**Finding the pressure that gives RbPbI2Br (Pmmm) a wanted minimum direct gap**

The task: find the pressure at which RbPbI2Br (Pmmm) has a minimum direct gap of 1.785 eV, to within 0.020 eV. Each run is a PBEsol calculation in FLEUR MaX-R8.1. The structures used here come from an earlier relaxation with r2SCAN, a different method. The choice is limited to 0, 1.5, 3 and 6 GPa, the only settings at which runs can be made.

We start at 0 GPa and get 2.142 eV. The first result, taken at an end of the range, was too high. That leaves settings on one side only, so we go on with 1.5 GPa, which yields 2.090 eV.

Right direction, but not far enough. The next run, at 3 GPa, gives 2.063 eV. That step went the right way but not far enough, so we go on to 6 GPa. It gives 1.785 eV. That is close enough to 1.785 eV, so we stop.